### Selecting from crystals that contain titanium by net spin moment per atom

The question was which of 12 crystals that contain titanium came to a net spin moment per atom of 0.104 μB, within 0.020 μB. Candidates were calculated one after the other with LAK in VASP. Geometry: relaxed with PBE prior to the calculations recorded here.

Known from previous calculations, the density of states near the Fermi level of the candidates was as follows.

<table>
<tr><th>candidate</th><th>structure</th><th>DOS within 0.2 eV of the Fermi level (states/eV per atom)</th></tr>
<tr><td>TiAlCoIr</td><td>P4mm</td><td>0.3</td></tr>
<tr><td>BaHfTi2O6</td><td>P4/mmm</td><td>0.4</td></tr>
<tr><td>ZrTiN2</td><td>P-6m2</td><td>0.5</td></tr>
<tr><td>YTiO3</td><td>P3m1</td><td>0.3</td></tr>
<tr><td>TiW3CN3</td><td>P3m1</td><td>0.3</td></tr>
<tr><td>TiVCl2F6</td><td>Fm-3m</td><td>1.6</td></tr>
<tr><td>TiAl2Pt</td><td>Heusler</td><td>0.4</td></tr>
<tr><td>Sr2TiRuO6</td><td>I4/m</td><td>0.2</td></tr>
<tr><td>Ba2TiTaO6</td><td>P4/mmm</td><td>0.2</td></tr>
<tr><td>TiAlNiCu</td><td>P4mm</td><td>0.6</td></tr>
<tr><td>Sm2TiAlO6</td><td>R-3</td><td>0.9</td></tr>
<tr><td>TiCu</td><td>Pmma</td><td>0.6</td></tr>
</table>

Among crystals that contain titanium, a higher density of states near the Fermi level had mostly gone with a larger net spin moment per atom in earlier results. The search was steered by this.

Started with ZrTiN2, which gave 0.174 μB. Too high, so a crystal with a lower density of states near the Fermi level was taken next: BaHfTi2O6 (density of states near the Fermi level 0.4 states/eV per atom). It gave 0.089 μB. That matched the target of 0.104 μB within the tolerance, and the search among crystals stopped here.